The aim here is to find the pressure at which GaIn3 (Cmmm) has a mean nearest-neighbour distance of 3.0001 Å, to within 0.0030 Å, using LDA in SIESTA. Runs are only possible at the following settings: 0, 1, 2, 3 and 4 GPa.

Our first run is at 0 GPa and gives 3.0182 Å. So far the value is too high. Since pressure usually brings the atoms closer together, the next run moves to the side that this points to, with 1 GPa, and gives 3.0007 Å. This is close enough to the target of 3.0001 Å, within the tolerance, and the search ends after two runs.